Problem: which of 8 crystals of space group P2_1/c has a density of 5.1 g/cm³, within 0.2 g/cm³? We calculate the density one candidate at a time, with PBEsol in Quantum ESPRESSO 7.5.

The table below gives the known mean atomic mass of every candidate.

| candidate | mean atomic mass (u) |
|---|---|
| TiO2 | 27 |
| TiGeO4 | 31 |
| HfTaO4 | 71 |
| Na3YCl6 | 37 |
| ZnGeN2 | 42 |
| CoCuTe4 | 105 |
| Ti2SeS | 52 |
| ScOF | 27 |

We can use a trend found in earlier results for crystals of space group P2_1/c. In these crystals, the density is mostly higher where the mean atomic mass is higher. That guides our choice. Step 1: calculate TiO2. The result is 4.6 g/cm³. We are below the target. We therefore move to a higher mean atomic mass. The candidate TiGeO4 has 31 u and gives 5.2 g/cm³. The value matches the target within the tolerance. This crystal is the one sought, found after two runs.